We look for the biaxial strain in the (0001) plane that brings the band gap of Ba2CuClO2 (R-3m) to 2.666 eV, allowing a deviation of 0.010 eV. The runs are LAK calculations carried out in VASP 6.6.1. Before these calculations, the structures were relaxed with PBEsol, which is not the method used for the values themselves. Calculations are available only at -2, -1, 0, +1 and +2 %, so the answer has to be chosen from among these settings.

A first calculation at 0 % yields 2.717 eV.

Since the result is too high and a single point gives no direction, a second run at +2 % is needed. It yields 2.623 eV.

A linear estimate based on the last two runs gives about +1.1 %. The nearest possible setting, +1 %, yields 2.669 eV.

That is close enough to the target, and the search is complete after three runs.